## The minimum direct gap across crystals of two elements and the crystal closest to a target

We are looking among 12 crystals of two elements for one with a minimum direct gap of 3.6 eV, give or take 0.2 eV. Each candidate is calculated separately with RPBE in SIESTA. Earlier calculations give the mean nearest-neighbour distance of each candidate. The table below lists them.

```
candidate  structure  mean nearest-neighbour distance (Å)
SiGe            C2/c                                2.424
AlSb        wurtzite                                2.716
SiSn            C2/c                                2.531
GeO2          P3_221                                1.804
SnO2           I-42d                                2.006
Nb2O5         I4/mmm                                1.929
GeO2           I-42d                                1.800
CO2            I-42d                                1.414
Al2O3            R-3                                1.874
Si4Ge           R-3m                                2.400
SiO2           I-42d                                1.642
Si3Sn            R3m                                2.453
```

Earlier results for crystals of two elements show that those with a larger mean nearest-neighbour distance mostly have a smaller minimum direct gap. We use this to choose the next candidate.

For GeO2 (P3_221), the first candidate, the minimum direct gap is 2.9 eV. That is too low, so the next pick has a smaller mean nearest-neighbour distance: SiO2, at 1.642 Å. It gives 6.2 eV. A linear estimate through the last two points suggests a mean nearest-neighbour distance near 1.770 Å. GeO2 (I-42d), with 1.800 Å, is the nearest candidate left, and it gives 3.7 eV. That matches the target 3.6 eV within the tolerance, so this is the crystal we wanted.